Search over 8 crystals that contain yttrium. Target Young's modulus: 306.33 GPa within 9.00 GPa. Each candidate is a separate MACE-MPA-0 calculation in MACE 0.3.16.

Earlier calculations give the volume per atom for every candidate. These values are listed here.

\begin{tabular}{lr}
\hline
candidate & volume per atom (Å³) \\
\hline
YMgGe (Cmcm) & 22.5 \\
LaYTe3 (P3m1) & 35.7 \\
YSc4InN6 (Pm) & 12.3 \\
YSc2In2N5 (Cm) & 12.8 \\
YAlGa2As4 (Pm) & 26.1 \\
LuYO3 (R3c) & 14.2 \\
Y2HfSiO7 (Cm) & 14.9 \\
YPbPS (P4/mmm) & 24.8 \\
\hline
\end{tabular}

Known trend for crystals that contain yttrium: as volume per atom rises, Young's modulus mostly falls. The choice of candidates follows this.

1. First: YPbPS. Result: 88.24 GPa.
2. The result is below the target. YSc4InN6 has a smaller volume per atom (12.3 Å³) and is tried next. It gives 310.50 GPa.

The target was 306.33 GPa. This crystal meets it. No further candidates are needed.